The question addressed here is at which pressure the band gap of CF4 (C2/c) reaches 9.142 eV, within 0.040 eV, and calculations with VASP at the LDA level are used to answer it. The geometries entering these calculations stem from an earlier relaxation with HSE06+D3. In practice this question can only be addressed at 0, 1, 2 and 3 GPa, since these are the only settings at which runs are possible.

At 1 GPa, the initial calculation yields 9.261 eV.

The result exceeds the target, but one run alone does not reveal which way to move, so a further calculation at 3 GPa follows and gives 9.559 eV.

A linear estimate based on the two latest runs gives roughly 0.2 GPa, and the calculation at the closest available setting, 0 GPa, returns 9.062 eV.

The search thus closed without success. Between the adjacent settings 0 GPa and 1 GPa the result passes through the target of 9.142 eV, yet neither of them lies within the tolerance. The nearer is 0 GPa, which gives 9.062 eV, and linear interpolation between the two results points to a setting of about 0.4 GPa.